Finding the pressure that gives FeNi3 (Cu3Au type) a set volume per atom

Using PBEsol in GPAW, we searched for the pressure giving a volume per atom of 10.66 Å³ for FeNi3 (Cu3Au type), to within 0.02 Å³. The search was limited to the settings for which runs were possible, namely 0, 2.5, 5 and 7.5 GPa.

Starting at 2.5 GPa, we obtained 10.56 Å³. Because pressure lowers the volume per atom, and the value so far was too low, we moved to 0 GPa. It gave 10.67 Å³. That result lay close enough to the target of 10.66 Å³, so no further runs were made. Between the runs, interpolation gave about 0.23 GPa for exactly 10.66 Å³.